The biaxial strain in the (0001) plane giving a strain normal to the plane of 0.474 % ± 0.050 % for Ta2NbN3 (P-6) is sought. Runs are made with PBEsol in VASP. Runs are possible only at the following settings: -1, -0.5, +0.5 and +1 %.

Starting at -0.5 %, a value of 0.238 % is found.

The value so far is too low. Since a crystal that is stretched in a plane usually gets thinner across it, the next setting was taken on the side this indicates: -1 %, which gave 0.489 %.

The value is within the tolerance, and the search was stopped here, after two runs.